The aim is to find which of 11 films with (10-10) faces has an electron affinity of 1.8 eV to within 0.1 eV. Candidates are taken one at a time and calculated with PBEsol in GPAW 26.7.0.

We start from results that are already available. Earlier calculations give the following values of band gap for the candidates.

\begin{tabular}{lrrr}
\hline
candidate & crystal structure & film & band gap (eV) \\
\hline
InP(10-10) & wurtzite & 7.2 Å & 1.184 \\
CsRbCl2(10-10) & P-3m1 & 4.0 Å & 4.565 \\
HgSe(10-10) & wurtzite & 3.8 Å & 0.875 \\
BP(10-10) & wurtzite & 8.3 Å & 0.608 \\
Sc2Al3InN6(10-10) & P31m & 9.8 Å & 2.109 \\
C(10-10) & P6\_3/mmc & 6.5 Å, H-capped & 2.314 \\
Pb3Te2Se(10-10) & P-3m1 & 7.7 Å & 0.549 \\
Sr2MgH6(10-10) & P-3m1 & 9.4 Å & 1.553 \\
AlIn5N6(10-10) & P31m & 15.6 Å & 0.512 \\
SiC(10-10) & wurtzite & 5.3 Å, H-capped & 3.264 \\
In3BiSb2(10-10) & – & 12 Å, Bi at the surface & 0.398 \\
\hline
\end{tabular}

In films with (10-10) faces, as earlier results show, the electron affinity mostly decreases as the band gap becomes larger. This served as our guide in the search.

The search begins with Sc2Al3InN6(10-10). Its electron affinity is 2.3 eV. The result is above the target. We therefore pick SiC(10-10), whose band gap is larger at 3.264 eV, and obtain 1.8 eV. Since this crystal meets the target, we stop here.